Using MS2 in VASP, we calculate the volume per atom of 12 crystals of space group P6_3/mmc one after another until one reaches 22.6 Å³ within 1.0 Å³.

The table collects the mean atomic mass of the candidates, which we know before starting.

```
candidate,mean atomic mass (u)
Cr2AlC,35.75
Li3P,12.95
K3Sb,59.76
ZnSn3,105.38
Ta2AlC,100.22
Li3As,23.94
BaO,76.66
Sn,118.71
Li3N,8.71
MgWN2,59.04
ZnPb3,171.74
Ge,72.63
```

In earlier results for crystals of space group P6_3/mmc, the volume per atom is mostly larger where the mean atomic mass is higher. This guides which candidate we examine next.

1. For Li3N, the first candidate, we obtain a volume per atom of 8.2 Å³.
2. The value falls short of the target, and we choose BaO, whose mean atomic mass is higher at 76.66 u. It gives 24.5 Å³.
3. The straight line through the last two results meets the target at a mean atomic mass of about 68.74 u, so Ge, with 72.63 u, comes next. It gives 23.0 Å³.

This crystal meets the requirement, and no further candidates need checking.